**Solving for the biaxial strain in the (001) plane at which TiO2 (I4_1/amd) reaches a target band gap**

The biaxial strain in the (001) plane is varied for TiO2 (I4_1/amd). The aim is a band gap of 1.992 eV, with a tolerance of 0.010 eV. FLEUR computes each run with PBEsol. Only the following settings can be computed: -1, 0, +1 and +2 %.

The first run is at 0 %. It gives 2.079 eV. This is too high. One run does not show which way to go. A second run at +2 % gives 1.902 eV.

The linear estimate from the last two runs is about +1.0 %. We run the nearest setting, +1 %. The result is 1.986 eV. The target of 1.992 eV is met within the tolerance. The search stops here.